At which biaxial strain in the (0001) plane does HfMoSi2C4 (P3m1) attain a volume per atom of 12.417 Å³ within 0.040 Å³? I address this question with PBE in the unnamed plane-wave code. For this question I was limited to -3, -2, -1 and 0 %.

I start at 0 % and obtain 12.487 Å³. At this point my result was too high. It is known that stretching a crystal usually gives it more volume, so the next setting I chose was −2 %, and it yielded 12.133 Å³. The target lies between the results at −2 % and 0 %, so I run at −1 % next. This gives 12.309 Å³. Neither −1 % nor 0 % reaches 12.417 Å³ within the tolerance, although these neighbouring settings enclose it. I therefore report 0 %, whose result of 12.487 Å³ is the closest. From a linear interpolation between the two results, the target would be met at about −0.4 %.